### Finding the share of Rb replaced by Cs that gives RbI (rock salt) a chosen Poisson's ratio

This section looks for the share of Rb replaced by Cs at which the Poisson's ratio of RbI (rock salt) comes to 0.3016 (to within 0.0006). The calculations use PBEsol in VASP 6.6.1. A run may be requested at 0, 25, 50, 75 and 100 %, but not at any other setting.

The first run, at 100 %, gives 0.3065.

With the first setting already at the limit of the range and its result too high, every remaining candidate lies on one side. Next in line is 50 %, with a result of 0.3020. This is within the tolerance of the target, and the search is complete.